The aim is to find the pressure at which Ni2SBr2O (Pmm2) has a density of 5.09 g/cm³, within 0.03 g/cm³. The density is calculated with rev-vdW-DF2 in VASP 6.6.1. The settings at which a run can be performed are 0, 1.5, 3 and 4.5 GPa, and no intermediate values are available.

Starting point: 0 GPa, with a result of 4.87 g/cm³.

So far the result is too low. It is known that pressure raises the density. The next setting is therefore 3 GPa, and it yields 5.23 g/cm³.

The last two runs define a straight line that meets the target at about 1.8 GPa. At 1.5 GPa, the nearest setting available, the result is 5.08 g/cm³.

The result matches 5.09 g/cm³ within the tolerance. The search ends here.